### Searching crystals that contain manganese for a target mean nearest-neighbour distance

This search goes through 11 crystals that contain manganese one at a time, calculating the mean nearest-neighbour distance with PBE in VASP, until one reaches 1.9641 Å within 0.0300 Å. Known values of the mean atomic mass for the candidates are as follows.

| candidate | structure | mean atomic mass (u) |
|---|---|---|
| MnRuSn4 | I422 | 105.1 |
| Mn3SnO | P-4m2 | 59.9 |
| Mg4MnO5 | R-3m | 23.2 |
| MnFe2Pt9 | P4/mmm | 160.2 |
| Mn2CoCuSb2 | R3m | 79.3 |
| MnInCu2 | Heusler | 74.2 |
| Mn2PI | Cm | 66.9 |
| Mn2FePt9 | P4/mmm | 160.1 |
| Mn2HN | R-3m | 31.2 |
| MnCoB8 | P2/m | 20.0 |
| Mn3Fe3Sn2N2 | P-4m2 | 59.8 |

Among earlier results for crystals that contain manganese, those with a higher mean atomic mass mostly have a larger mean nearest-neighbour distance, which guides the choice here.

1. For Mn2CoCuSb2, the first candidate, the mean nearest-neighbour distance is 2.5257 Å.
2. The value is too high, so the next candidate, MnCoB8, has a lower mean atomic mass (20.0 u). It yields 1.7783 Å.
3. The last two results, taken on a straight line, point to a mean atomic mass near 34.7 u. Next is Mn2HN, closest at 31.2 u. It gives 1.9657 Å.

This crystal matches the target of 1.9641 Å, and the search stops.